Using r2SCAN+rVV10 in VASP 6.6.1, we search for the strain along [001] under uniaxial stress that gives WSeS (Pm) a band gap of 1.13 eV, within 0.01 eV. The crystal structures had been relaxed with r2SCAN+D3(BJ) before these calculations. Calculations were possible only at 0, +0.75, +1.5 and +2.25 %.

The first run, at 0 %, gives 1.02 eV. With the first run at an extreme setting and its value too low, every remaining setting lies on one side of it. Of these, we take +1.5 % next, and it gives 1.10 eV. The straight line through the last two points meets the target at roughly +2.06 %. At +2.25 %, the closest available setting, the result is 1.13 eV. The result is within the tolerance, so the search is complete after three runs in total.